### The mean nearest-neighbour distance of crystals that contain fluorine and the selection of a candidate

In this section, 14 crystals that contain fluorine were searched for one with a mean nearest-neighbour distance of 2.46 Å to within 0.03 Å. The runs were made one after another with WC in SIESTA. Already known for all candidates was the mean atomic mass, as shown in the following table.

```
candidate,structure,mean atomic mass (u)
CdF2,fluorite,50
KMg2ScF8,Cm,24
KBiF6,P4_2/mcm,45
ZnPtF6,R-3,47
BaSrF4,P4/mmm,50
Na2YTe2F,Cmmm,68
Mg3CdF8,C2/m,28
LuSF,R-3m,75
Li2LuYF8,I-4,36
PdF2,rutile,48
CaHfO2F2,R3m,48
AlF3,ReO3 type,21
ZnSnF6,R-3,37
Ba3CaCl4F4,I4mm,56
```

For crystals that contain fluorine, earlier work had found that the mean nearest-neighbour distance tended to be larger when the mean atomic mass was higher. This served as a guide in choosing candidates.

A first calculation, for KMg2ScF8, gave a mean nearest-neighbour distance of 2.02 Å.

As the value was below the target, ZnPtF6 was calculated next, having a higher mean atomic mass, 47 u. It gave 1.96 Å.

The result for ZnPtF6 moved away from the target, against the rule of thumb, so the mean atomic mass was not all that counted. The search went on. As the value was below the target, LuSF was calculated next, having a higher mean atomic mass, 75 u. It gave 2.47 Å.

The crystal examined last was accordingly the one being looked for.